## Which of the crystals of three elements has the wanted minimum direct gap

Among 10 crystals of three elements, we look for a minimum direct gap of 6.82 eV with a tolerance of 0.10 eV. The minimum direct gap of each candidate is calculated with HSEsol in the unnamed code, one at a time. Before these calculations, the structures had been relaxed with PBE, which is a different method.

We already know the mean atomic mass of each candidate. These values are listed here.

\begin{tabular}{lrr}
\hline
candidate & structure & mean atomic mass (u) \\
\hline
ZrSiO4 & P-42\_1m & 30.55 \\
MgGeO3 & R-3 & 28.99 \\
Cd2TeSe & R3m & 107.85 \\
HfPbO3 & cubic perovskite & 86.74 \\
LiTaO3 & Pnma & 47.18 \\
HfSnO4 & P-3m1 & 60.20 \\
Zr3TiO8 & C222 & 37.46 \\
TiSn3O8 & Immm & 44.33 \\
Al2AsP & R3m & 39.96 \\
MgBe3O4 & Amm2 & 14.42 \\
\hline
\end{tabular}

The choice is guided by earlier results for crystals of three elements. In these, the crystals with a higher mean atomic mass mostly have a smaller minimum direct gap.

First, HfSnO4 is calculated. The result is a minimum direct gap of 3.71 eV. Too low. Following the rule of thumb, we pick MgBe3O4, with a lower mean atomic mass of 14.42 u. The result is 6.84 eV. This matches the target of 6.82 eV within the tolerance, so this crystal is the one we are looking for.